The aim here is to find the pressure at which HfSnO4 (I4_1/a) has a lattice parameter a of 4.97 Å, within 0.01 Å, using MS2 calculations in VASP 6.6.1. The workflow supports runs at the following settings only: 0, 4, 8 and 12 GPa.

A first calculation at 0 GPa returns 5.05 Å. At this point the result is too high. It is known that pressure usually shortens the lattice parameters, so the search moves to 8 GPa, obtaining 5.00 Å. The last two runs, joined by a straight line, point to about 12.8 GPa. Running at the nearest available setting, 12 GPa, gives 4.97 Å. With this value inside the tolerance, the workflow finishes.